### On the biaxial strain in the (110) plane required for a chosen mean nearest-neighbour distance in SrLaGaO4 (I4mm)

For SrLaGaO4 (I4mm), we seek the biaxial strain in the (110) plane that yields a mean nearest-neighbour distance of 2.141 Å to within 0.001 Å, by means of PET-OMat-S calculations in UPET. Runs are available exclusively at 0, +0.5, +1 and +1.5 %, and no intermediate settings were examined.

A first run is performed at 0 % and gives 2.127 Å. The result to date is too low. It is established that stretching a crystal usually moves its atoms apart, so the search continues with +0.5 %, for which a value of 2.134 Å is obtained. The last two runs, joined by a straight line, indicate a setting of about +1.00 %. The nearest available choice is +1 %, returning 2.141 Å. Agreement with 2.141 Å is thus achieved within the tolerance, concluding the search after three runs.